Using RPBE in GPAW, we search 10 films with (11-20) faces for one with an ionisation energy of 5.608 eV, allowing a deviation of 0.050 eV. Candidates are calculated one at a time. Note the two steps: the structures were relaxed with PBE, and the properties were calculated afterwards with a different method.

From earlier calculations, the candidates have the following values of band gap.

```
candidate         crystal structure                    film  band gap (eV)
Si2GeC(11-20)                  P3m1                   3.5 Å          0.619
GaAlN2(11-20)                  P3m1                   7.9 Å          2.107
InCuTe2(11-20)                 P3m1                   8.8 Å          0.302
GaInAsN(11-20)                 P3m1                   7.4 Å          0.314
InCuSeS(11-20)                  R3m                   6.0 Å          0.430
Li2ClF(11-20)                  P3m1                  10.7 Å          5.654
AlIn2AsP2(11-20)               P3m1                   4.2 Å          2.064
GaInN2(11-20)                     –  7 Å, Ga at the surface          0.850
Pb2TeSe(11-20)                 R-3m                   9.0 Å          1.132
ScInN2(11-20)                     –  7 Å, Sc at the surface          1.346
```

In earlier results for films with (11-20) faces, the band gap and the ionisation energy mostly rise together, so a larger band gap points to a higher ionisation energy. This guides the choice. First, we calculate AlIn2AsP2(11-20). The result is 5.343 eV. Too low. The next choice is GaAlN2(11-20), with a larger band gap of 2.107 eV, and it yields 5.540 eV. The value falls short of the target, so we go to a larger band gap. For Li2ClF(11-20) (band gap 5.654 eV), the result is 7.239 eV. The search ends without finding the crystal. As the rule guiding the search and the results so far suggest, its band gap should be between 2.107 eV and 5.654 eV. No candidate that has not yet been tried lies in this interval. Of the crystals computed, GaAlN2(11-20) gave the closest value, 5.540 eV.